**Finding the biaxial strain in the (001) plane that gives CoNiSiGe (P2_1) a target volume per atom**

The target is a volume per atom of 12.029 Å³ (within 0.009 Å³) for CoNiSiGe (P2_1). Calculations with SevenNet-l3i5 in SevenNet 0.13.0 locate the required biaxial strain in the (001) plane. Runs are available at -1.6, -0.8, 0, +0.8 and +1.6 % and at no intermediate values.

A first calculation at -1.6 % returns 11.910 Å³. Physical reasoning sets the next step: stretching a crystal usually gives it more volume. As the value is too low, the search continues at -0.8 % and obtains 11.940 Å³.

A straight line through the last two runs reaches the target near +1.57 %. The nearest available setting, +1.6 %, gives 12.099 Å³. The linear estimate from the last two runs is about +0.54 %. At +0.8 %, nearest to it, the result is 12.034 Å³. This lies within the tolerance of the target, so the search ends after four runs.